We sought the biaxial strain in the (001) plane at which the volume per atom of YIn2N3 (C2/c) reached 12.4 Å³ to within 0.1 Å³, using PBEsol calculations in VASP. The search was limited to the settings for which runs were possible, namely -4.5, -3, -1.5 and 0 %.

We started at 0 %, which gave 13.2 Å³.

-1.5 % came next and gave 12.9 Å³. It was chosen because the value had been too high and stretching a crystal usually gives it more volume.

From a straight line through the last two points, the target lay at about -4.0 %. The run at -4.5 %, the nearest setting, gave 12.3 Å³.

This was within the tolerance, and the search ended after three runs.